# A wanted formation energy and where to find it among crystals of space group I-4m2

Among 8 crystals of space group I-4m2, we look for one whose formation energy equals -2.9495 eV/atom to within 0.0500 eV/atom. The formation energy is calculated with PBEsol in Quantum ESPRESSO, one candidate after another. From earlier calculations we already know the mean nearest-neighbour distance of each candidate, as listed in the following table.

```
candidate    mean nearest-neighbour distance (Å)
Ni4CuAgSnSb                               2.5580
LaTaZn2N4                                 2.1529
GaIn2N3                                   2.0613
Cd5SeS4                                   2.5399
BaSrCu4O4                                 1.9640
Zr2SiGeO8                                 1.7636
AlGa2AsP2                                 2.3809
Mg3Be2Se4S                                2.3801
```

Since earlier results for crystals of space group I-4m2 mostly pair a larger mean nearest-neighbour distance with a higher formation energy, we can use the mean nearest-neighbour distance to steer the search among these candidates.

For the first candidate, GaIn2N3, the formation energy comes to -0.1839 eV/atom. Since the result is too high, Zr2SiGeO8 comes next. Its mean nearest-neighbour distance of 1.7636 Å is smaller. The calculation gives -2.9380 eV/atom. With this result inside the tolerance, we have found the crystal we were looking for.